For Sb4Te3S3 (Cm), the share of S replaced by Se is sought at which the density equals 6.16 g/cm³ within 0.06 g/cm³. All runs use PBEsol in VASP. Of all possible settings, only 0, 33.3, 66.7 and 100 % are covered by calculations.

Starting at 0 % yields 5.82 g/cm³. Too low a value at the very first setting, which lies at one end of the range, leaves settings on one side only. Of these, 66.7 % is tried next and gives 6.28 g/cm³. Between 0 % and 66.7 % the target must be crossed. At 33.3 %, in that interval, the result is 5.99 g/cm³. The search ends without a match. The target of 6.16 g/cm³ falls between the results for 33.3 % and 66.7 %, two neighbouring settings, and neither is within the tolerance. 66.7 % is closer, with 6.28 g/cm³, and a straight line between the results meets the target at about 53 %.